For BaAg2Se2 (I4/mmm), the goal is a band gap of 0.72 eV, with a tolerance of 0.01 eV. The setting to vary is the biaxial strain in the (001) plane, and each run is a PBE calculation in VASP. The available runs cover -2, -1, 0, +1 and +2 % and nothing in between.

A first run at 0 % returns 0.62 eV.

The value is below the target. One point gives no direction, so we try +1 % next and get 0.50 eV.

A linear estimate based on the last two runs lands at about -0.8 %, so the next run uses -1 %, the nearest available setting. It gives 0.69 eV.

The last step was in the right direction but too small. Pushing on to -2 % gives 0.72 eV.

This is within tolerance, so -2 % is the answer, giving 0.72 eV after four runs.